I look for a density of states near the Fermi level of 1.1 states/eV per atom, within 0.1 states/eV per atom, among 10 crystals of space group C2/m. Each candidate is calculated separately with rev-vdW-DF2 in VASP. All structures had been relaxed with PBEsol first. Known mean atomic mass for all candidates:

```
candidate    mean atomic mass (u)
TiAl6W                       49.2
CoCu                         61.2
TaAl6W                       65.8
CrWSi4                       58.0
Ti4CN3                       30.7
Al6WMo                       55.2
Fe2CoNi3Pd2                  69.9
Ti2W3                       129.5
WMoB8                        36.6
Cu3AuSn4                    107.8
```

Earlier results for crystals of space group C2/m show that those with a higher mean atomic mass mostly have a higher density of states near the Fermi level. I use this to choose candidates.

I begin with WMoB8 and get a density of states near the Fermi level of 0.1 states/eV per atom.

That is below the target. Next is Ti2W3, with a higher mean atomic mass of 129.5 u. Result: 1.1 states/eV per atom.

Ti2W3 reaches 1.1 states/eV per atom, close enough to 1.1 states/eV per atom, after two runs.